## Reaching a target density in Al2In2As3P (R3m) by adjusting the biaxial strain in the (11-20) plane

Which biaxial strain in the (11-20) plane gives Al2In2As3P (R3m) a density of 5.709 g/cm³, within 0.007 g/cm³? Calculations with PBEsol, carried out in VASP, settle this. No settings other than -2.4, -1.6, -0.8 and 0 % can be run.

A first run at 0 % gives 5.653 g/cm³. So far the value is too low. The relevant fact is that stretching a crystal usually lowers its density. Accordingly, -0.8 % is tried next. Its result is 5.693 g/cm³. The direction was correct, but the step was too short. The search continues at -2.4 %, which yields 5.772 g/cm³. Since the target falls between the values at -2.4 % and -0.8 %, the next setting is -1.6 %. The result is 5.730 g/cm³. The search ends without a setting inside the tolerance. The target of 5.709 g/cm³ falls between the results for the adjacent settings -1.6 % and -0.8 %. The better of these is -0.8 %, which gives 5.693 g/cm³. Interpolating linearly between them gives roughly -1.15 %.